# Searching films with (111) faces for a chosen surface energy

Here we look for a crystal with a surface energy of 1.61 J/m², within 0.06 J/m², among 13 films with (111) faces. One candidate at a time is calculated with PET-OMat-S using UPET. Here is the mean nearest-neighbour distance of every candidate, taken from earlier calculations:

| candidate | crystal structure | film | mean nearest-neighbour distance (Å) |
|---|---|---|---|
| Fe3Pd(111) | Cu3Au type | 6.5 Å | 2.56 |
| Mo(111) | bcc | 6.3 Å | 2.60 |
| Ti(111) | fcc | 4.7 Å | 2.72 |
| Mg2Sn(111) | antifluorite | 15.6 Å | 2.91 |
| GaFe3(111) | Cu3Au type | 6.2 Å | 2.53 |
| TiPt3(111) | Cu3Au type | 11.3 Å | 2.71 |
| Fe3Pt(111) | Cu3Au type | 8.6 Å | 2.60 |
| MnNi3(111) | Cu3Au type | 4.0 Å | 2.45 |
| Ni3Pt(111) | Cu3Au type | 10.6 Å | 2.55 |
| YPb3(111) | Cu3Au type | 17.0 Å | 3.29 |
| AuPd3(111) | Cu3Au type | 6.8 Å | 2.82 |
| CuRu3(111) | Cu3Au type | 6.5 Å | 2.61 |
| Cu3Pt(111) | Cu3Au type | 8.5 Å | 2.59 |

Among films with (111) faces, those with a larger mean nearest-neighbour distance have mostly shown a lower surface energy in earlier results. That rule guides the choice here.

We begin with Fe3Pt(111). Its calculated surface energy is 1.96 J/m².

Because the result is too high, we choose TiPt3(111), whose mean nearest-neighbour distance of 2.71 Å is larger. Its result is 1.61 J/m².

Here we have found the crystal we wanted, after two runs.